### Solution: choosing one of the crystals of space group F-43m by its net spin moment per atom

I search 13 crystals of space group F-43m for a net spin moment per atom of 1.233 μB, allowing 0.040 μB. One candidate at a time, I compute the net spin moment per atom with PBEsol in the unnamed code.

From earlier calculations, the candidates have the following mean nearest-neighbour distances.

| candidate | mean nearest-neighbour distance (Å) |
|---|---|
| Ta4FeTe4Se4 | 2.5281 |
| Fe2CoSn | 2.5502 |
| Fe2RuSn | 2.6200 |
| LiEuHfWO6 | 2.1244 |
| MnAlFeAu | 2.5950 |
| MnAlFeCo | 2.4304 |
| KEuHfNbO6 | 2.1654 |
| MnFePdSi | 2.5156 |
| MgCr4CdSe8 | 2.5231 |
| Cr4GaSe8 | 2.3435 |
| KEuHfWO6 | 2.1374 |
| MnFeRhSi | 2.4807 |
| NaEuHfWO6 | 2.1285 |

Among crystals of space group F-43m, a larger mean nearest-neighbour distance has mostly gone with a larger net spin moment per atom in earlier results, and this guides my choice.

I start with Ta4FeTe4Se4, whose net spin moment per atom comes out as 0.311 μB.

The result is below the target. Next I try Fe2RuSn, whose mean nearest-neighbour distance is larger (2.6200 Å), and obtain 1.286 μB.

A straight line through the last two results puts the target at a mean nearest-neighbour distance of about 2.6150 Å. Of the crystals left, MnAlFeAu comes nearest (2.5950 Å), and it gives 1.224 μB.

This is the crystal I was looking for, found after three runs.